Target for LiAgS2 (Pnnm): a band gap of 0.391 eV, within 0.006 eV. I change the strain along [001] under uniaxial stress and calculate each setting with PBEsol in VASP. For this, I am restricted to runs at -0.75, 0, +0.75 and +1.5 %.

Run 1 at -0.75 %: 0.409 eV. My starting point was already at the end of the range, and the result there was too high. That leaves only one direction to go, so the next run was 0 %, which gave 0.378 eV. The search ends here. 0.391 eV lies between what -0.75 % and 0 % give, and there is nothing available between them. Both results are outside tolerance. Closest: 0 %, 0.378 eV. Linear estimate for the target: about -0.31 %.